## Locating the strain along [0001] under uniaxial stress at which Ti2Te3 (P-31c) reaches a target volume per atom

We want to find the strain along [0001] under uniaxial stress at which Ti2Te3 (P-31c) has a volume per atom of 25.16 Å³, give or take 0.02 Å³. The runs use r2SCAN in VASP 6.6.1. Keep in mind that calculations can be run only at -1.6, -0.8, 0, +0.8 and +1.6 %, so the answer has to be one of these settings.

A first run at −0.8 % yields 25.26 Å³. The result so far is too high, and stretching a crystal usually gives it more volume. On that basis the search continues with −1.6 %, which returns 25.17 Å³. This is within the tolerance, so the search ends here.